In this example we ask at which strain along [100] under uniaxial stress the density of Ba2ZrTiO6 (P4mm) reaches 6.101 g/cm³, within 0.006 g/cm³. We answer the question with calculations using PET-MAD-S 1.6 in UPET. It should be kept in mind that runs are possible at -2, -1, 0, +1 and +2 % and at no other settings.

We begin at 0 % and obtain 6.073 g/cm³. The current value is too low. From physics we expect the following: stretching a crystal usually lowers its density. Following this, we continue with -2 % and obtain 6.129 g/cm³. A straight line through the last two results reaches the target at about -1.0 %. The nearest available setting is -1 %, which gives 6.101 g/cm³. This is within the tolerance of the target, so the search ends here after three runs.